I search for the pressure that gives GaAs (zinc blende) a volume per atom of 22.13 Å³, within 0.05 Å³. The runs use Tersoff in LAMMPS. I can run the calculations at 0, 1, 2 and 3 GPa and at no other settings.

I start at 0 GPa and get 22.58 Å³.

At this point the result is too high, and pressure lowers the volume per atom. That points to 2 GPa, and the run there gives 22.01 Å³.

The target lies between the results at 0 GPa and 2 GPa, so I try 1 GPa, which lies between them. It gives 22.28 Å³.

Although 22.13 Å³ falls between the results for the neighbouring settings 1 GPa and 2 GPa, neither of them comes within the tolerance, so the search ends without a match. Of the two, 2 GPa comes closest with 22.01 Å³, and interpolating linearly between them puts the target near 1.6 GPa.

Here are all of those runs in one table, in the order I made them.

```
pressure (GPa)  volume per atom (Å³)
0                              22.58
2                              22.01
1                              22.28
```